Finding a crystal with a given density among crystals of three elements

Here the task was to find, among 16 crystals of three elements, a crystal with a density of 4.73 g/cm³ (tolerance 0.10 g/cm³). We worked through them one by one with PBE+D3(BJ) calculations in SIESTA 5.4.2. The mean atomic mass of every candidate was already known and was listed as follows.

```
candidate  structure  mean atomic mass (u)
Ga8SbP7           Cm                    56
Sn3Se5S           R3                    87
MgH2O2         P-3m1                    12
Al2AsP           R3m                    40
Ga3Sb2As        Imm2                    88
MgZn3O4           Cm                    36
Na2SeO4         Fddd                    27
AlInAs2        F-43m                    73
GaInO3           R-3                    47
CsRbH2          R-3m                    55
Hg4TeSe3       P-43m                   146
NaAgO         I4/mmm                    49
GaAlP2         P-4m2                    40
Na2CuF4       P2_1/c                    27
Cs3BrCl2       P-6m2                    92
MgZnTe2         P3m1                    86
```

Among crystals of three elements, earlier results showed a higher mean atomic mass mostly going with a higher density, and that guided which candidate we picked. We picked Na2CuF4 to start with, and it came out at 3.56 g/cm³. The value was too low. Next came Ga8SbP7, a crystal with a higher mean atomic mass (56 u), and it gave 4.32 g/cm³. Going by a straight line through the two latest results, we wanted a mean atomic mass near 72 u. That pointed to AlInAs2, with 73 u, which gave 4.67 g/cm³. That result met the target, and we were done after three runs.